### Searching single layers for a target ionisation energy

Among 9 single layers, the crystal with an ionisation energy of 6.669 eV, within 0.040 eV, was searched for by calculating candidates individually with LDA in PySCF 2.15.1. Structural relaxation had been performed separately, using PBEsol, before the properties were calculated.

Values of band gap for each candidate, taken from earlier calculations, are listed below.

<table>
<tr><th>candidate</th><th>band gap (eV)</th></tr>
<tr><td>BiSb3S6</td><td>0.63</td></tr>
<tr><td>ZrHfS4</td><td>1.00</td></tr>
<tr><td>HgGeCl6</td><td>2.33</td></tr>
<tr><td>MnBi2S4</td><td>0.78</td></tr>
<tr><td>NbReW2S8</td><td>1.14</td></tr>
<tr><td>GeSnBi4Te8</td><td>0.62</td></tr>
<tr><td>ZnBi2S4</td><td>1.09</td></tr>
<tr><td>Bi3Sb3Te2Se3S4</td><td>0.66</td></tr>
<tr><td>CrGaBr6</td><td>1.52</td></tr>
</table>

In previous work on single layers, crystals with a larger band gap were found for the most part to have a higher ionisation energy. This observation informed the order in which candidates were examined.

The first candidate, BiSb3S6, gave an ionisation energy of 5.895 eV.

With the result below the target, the search moved to NbReW2S8, whose band gap is larger at 1.14 eV, and obtained 5.620 eV.

Contrary to the rule of thumb, the value for NbReW2S8 lies further from the target, so the band gap is not all that matters. The search was continued. To raise the value, a candidate with a larger band gap was selected. HgGeCl6, with 2.33 eV, gave 7.566 eV.

With the result above the target, the search moved to CrGaBr6, whose band gap is smaller at 1.52 eV, and obtained 6.650 eV.

The target is met by CrGaBr6, with a value of 6.650 eV, after four runs.